## Finding a crystal with a wanted band gap among crystals that contain oxygen

Here we look for a crystal with a band gap of 3.6 eV, within 0.2 eV, among 14 crystals that contain oxygen. One candidate at a time is calculated with PBE+D3 using SIESTA. The table below collects the volume per atom for all candidates, known from earlier calculations.

| candidate | volume per atom (Å³) |
|---|---|
| InAgO2 (R-3m) | 15.36 |
| MgZnO2 (Cmmm) | 12.73 |
| Li4Cd2SiGeO8 (C2) | 12.30 |
| LiAlO2 (R-3m) | 8.11 |
| LaAlO3 (Imma) | 11.01 |
| CdCO3 (R-3c) | 11.79 |
| Sr5CdO6 (Pmmm) | 16.42 |
| Zn2CdO3 (Cm) | 13.58 |
| LuInO3 (Pnma) | 13.07 |
| CaAs2O6 (P-31m) | 12.08 |
| Mg2SiO4 (Pnma) | 10.62 |
| ZnPO3 (R3) | 13.74 |
| LaAlO3 (cubic perovskite) | 10.96 |
| Cs5Rb6NaO12 (Pmm2) | 23.70 |

Among crystals that contain oxygen, those with a larger volume per atom have mostly shown a smaller band gap in earlier results. That rule guides the choice here.

Starting with Li4Cd2SiGeO8, the calculation yields 2.6 eV. Because the result is too low, we choose Mg2SiO4, whose volume per atom of 10.62 Å³ is smaller. Its result is 4.6 eV. From the last two results, a linear estimate points to a volume per atom of roughly 11.46 Å³. We try CdCO3, whose volume per atom of 11.79 Å³ is nearest, and obtain 2.8 eV. Using a straight line through the two latest results, the estimate is a volume per atom of about 11.27 Å³. Of the candidates left, LaAlO3 (Imma) (11.01 Å³) is closest, and its result is 3.7 eV. Here we have found the crystal we wanted, after four runs.